For HfSeS (P-3m1), the pressure is sought at which its mean nearest-neighbour distance comes to 2.589 Å, within 0.002 Å, by means of PBE+D3(BJ) calculations performed with GPAW. Calculations are available only at 0, 2, 4 and 8 GPa, so the answer can be given only in terms of these settings.

The first setting tried is 0 GPa, which gives 2.605 Å.
The present value is too high. Given that pressure usually brings the atoms closer together, the appropriate step is towards 2 GPa, and the run at that setting returned 2.593 Å.
Since the step moved towards the target but did not reach it, the next run goes further in the same direction, to 4 GPa, and returns 2.581 Å.
The search ends without a setting that meets the tolerance. The target of 2.589 Å lies between the results at the neighbouring settings 2 GPa and 4 GPa, yet neither comes close enough, the nearer being 2 GPa with 2.593 Å. A straight line between the two results would reach the target at about 2.7 GPa.